# Finding the biaxial strain in the (001) plane at which CaTe (rock salt) has the wanted band gap

We want to find the biaxial strain in the (001) plane at which the band gap of CaTe (rock salt) comes to 2.605 eV, to within 0.020 eV, using GLLB-SC calculations in GPAW. Before these calculations, the structures had already been relaxed with PBEsol. The calculations can be done at -3.6, -2.4, -1.2 and 0 % and at no other settings.

At 0 %, the starting point, the result is 2.957 eV. The first run already used the setting at the end of the range, and its value came out too high. Only settings on one side remain, so the next run used -1.2 %, which gave 2.845 eV. A linear estimate from the two most recent runs gives about -3.8 %. The nearest available setting is -3.6 %, which yields 2.594 eV. This result is inside the tolerance, so the search is complete.